# Which of the crystals that contain zinc has the wanted minimum direct gap?

Among 10 crystals that contain zinc, one with a minimum direct gap of 3.925 eV, within 0.200 eV, is wanted. The calculations are done with PBE0@PBE in GPAW, candidate by candidate. For the structure relaxation, PBEsol was used, which is not the method behind the values shown here.

Before the search begins, the mean atomic mass is known for every candidate. The table lists these values.

| candidate | structure | mean atomic mass (u) |
|---|---|---|
| MgZn2CdO4 | Amm2 | 41.4 |
| Zn3P2O8 | P2_1/c | 29.7 |
| ZnSnN2 | Pna2_1 | 53.0 |
| ZnCdHgS3 | P3m1 | 79.1 |
| Zn2CdS3 | P6_3mc | 56.6 |
| ZnPtF6 | R-3m | 46.8 |
| ZnCdTeSe | R3m | 96.1 |
| CdZnS2 | P-4m2 | 60.5 |
| CaZnO2 | P3m1 | 34.4 |
| ZnCO3 | R-3c | 25.1 |

We can narrow the search with a trend seen in earlier results for crystals that contain zinc: those with a higher mean atomic mass mostly have a smaller minimum direct gap. The first candidate is MgZn2CdO4, with a minimum direct gap of 3.046 eV. The value falls short of the target, so we go to a lower mean atomic mass. For Zn3P2O8 (mean atomic mass 29.7 u), the result is 6.592 eV. Drawing a straight line through the previous two points, the target should be near a mean atomic mass of 38.5 u. The nearest remaining candidate is CaZnO2, at 34.4 u, which gives 4.795 eV. The search ends without finding the crystal. As the rule guiding the search and the results so far suggest, its mean atomic mass should be between 34.4 u and 41.4 u. No candidate that has not yet been tried lies in this interval. Of the crystals computed, CaZnO2 gave the closest value, 4.795 eV.